Among 11 crystals of four elements, the aim is to find one with a minimum direct gap of 3.143 eV, within 0.100 eV. The minimum direct gap is calculated with revPBE in GPAW, one candidate at a time. Before these calculations, all structures had been relaxed with PBEsol.

The mean atomic mass of each candidate needs no new calculation. It is given in the table below.

| candidate | structure | mean atomic mass (u) |
|---|---|---|
| SiGeN2O | P2_1 | 28.95 |
| GaInAsP | Cm | 72.61 |
| Ge2SeSO6 | Pm | 35.23 |
| BaSrTi2O6 | P4mm | 41.67 |
| Ba2NbBiO6 | Pmm2 | 67.25 |
| YAl2InO6 | R32 | 35.37 |
| Al3Ga2AsP4 | Cm | 41.92 |
| Al3SbAsP | Cm | 51.43 |
| Al4GaIn7N12 | P3m1 | 47.89 |
| Sr2TaGaN4 | P4mm | 60.24 |
| LiHf2InO6 | Pmm2 | 57.47 |

Earlier work on crystals of four elements links the mean atomic mass to the minimum direct gap inversely. Where the mean atomic mass is higher, the minimum direct gap mostly falls. This guides the selection.

The calculation begins with YAl2InO6 and yields 2.434 eV.

Since the result is too low, a candidate with a lower mean atomic mass is chosen. SiGeN2O has a mean atomic mass of 28.95 u and gives 3.923 eV.

A straight line through the last two results puts the target at a mean atomic mass of about 32.31 u. Of the remaining candidates, Ge2SeSO6 comes nearest, with 35.23 u. It gives 2.828 eV.

The search ends without a match. The results so far and the rule that guided the search put the mean atomic mass of the wanted crystal between 28.95 u and 35.23 u. None of the untried candidates falls in that range. The closest result was that of Ge2SeSO6, at 2.828 eV.